## Strain along [001] under uniaxial stress as a control parameter for the uniaxial stress of CuAg (P4/mmm)

The uniaxial stress of CuAg (P4/mmm) was calculated with UPET 0.3.1 at the PET-OMAD-S level for several values of the strain along [001] under uniaxial stress, until a value of 0.726 GPa was reached within 0.100 GPa. Only the settings -3, -1.5, +1.5 and +3 % could be sampled in the calculations.

A value of −0.305 GPa resulted from the initial run at −1.5 %. The value obtained so far was too low. Since more stretching needs more tensile stress, the search moved to +3 %, which gave 1.541 GPa. The target is reached at about +1.0 % according to a straight line through the last two results. At +1.5 %, the closest available setting, 0.692 GPa was found. This result agrees with the target within the tolerance, so that no further runs were required.

The following table collects every run described in this section, in the sequence in which it was carried out.

| strain (%) | uniaxial stress (GPa) |
|---|---|
| −1.5 | −0.305 |
| 3 | 1.541 |
| 1.5 | 0.692 |